A screen of crystals of space group P3m1 for a chosen longitudinal speed of sound

Target: a longitudinal speed of sound of 3.4 km/s, within 0.2 km/s, from a pool of 11 crystals of space group P3m1. Each run covers one candidate, using LDA in Quantum ESPRESSO. Below, every candidate appears with its known mean atomic mass.

```
candidate   mean atomic mass (u)
GaB2P3                        31
Cd2TeSe                      108
TiSiC2                        25
MgCd2Te2Se                    97
MgZn2Se3                      65
SiGe                          50
YGaN2                         47
B6Sb5P                        59
AlGa2SbP2                     58
AlB2SbP2                      39
YScAlN3                       34
```

Earlier results for crystals of space group P3m1 show that those with a higher mean atomic mass mostly have a lower longitudinal speed of sound. This guides the choice of candidates.

First up is SiGe: 6.4 km/s. With the result too high, we turn to MgCd2Te2Se, which has a higher mean atomic mass (97 u). Result: 3.5 km/s. This crystal is the one sought, so the search ends after two runs.